### Tuning the band gap of ScAlCl6 (R-3) by share of Cl replaced by Br

For ScAlCl6 (R-3), the share of Cl replaced by Br is sought at which the band gap equals 4.14 eV to within 0.06 eV. The runs use G0W0@PBE in VASP. Before these calculations, the structures were relaxed with PBE. Calculations can be done at 0, 33.3, 66.7 and 83.3 % and at no other setting.

Starting at 0 %, the result is 5.53 eV. A value that is too high at the outermost setting leaves a single direction open. The search therefore continues with 66.7 % and obtains 4.31 eV. A straight line through the two latest results crosses the target near 76 %. The closest available setting is 83.3 %, and it yields 4.17 eV. This agrees with 4.14 eV to within the tolerance, and the search is complete.